The question is at which biaxial strain in the (110) plane the in-plane stress of V3Co (Pm-3n) reaches -4.29 GPa, within 0.80 GPa. Calculations with PBEsol in the unnamed plane-wave code answer it. Calculations are available only at -2, -1, +1 and +2 %, so the answer must be chosen from these settings.

At -2 %, the starting point, the result is -8.87 GPa. Because more stretching needs more tensile stress, a value that is too low calls for a move to +1 %. That setting gives 3.95 GPa.

A straight line through the last two runs reaches the target near -0.9 %. The nearest available setting, -1 %, gives -4.26 GPa. This meets the target of -4.29 GPa within the tolerance, and no further runs are needed.